The aim is to find the share of N replaced by C at which the density of states near the Fermi level of Hf2Ti2NbN5 (Imm2) reaches 0.412 states/eV per atom, within 0.010 states/eV per atom, using PBEsol calculations in the unnamed code. For now, the runs are limited to the settings 0, 40, 60, 80 and 100 %.

Starting at 40 %, the calculation gives 0.334 states/eV per atom.

Since the value is too low and a single run gives no direction, 60 % is tried next, with a result of 0.306 states/eV per atom.

The last change moved away from the target, and 0 %, on the opposite side, gives 0.415 states/eV per atom.

With this result inside the tolerance, no further runs are needed.

Between the runs, an interpolation puts exactly 0.412 states/eV per atom at about 1.5 %.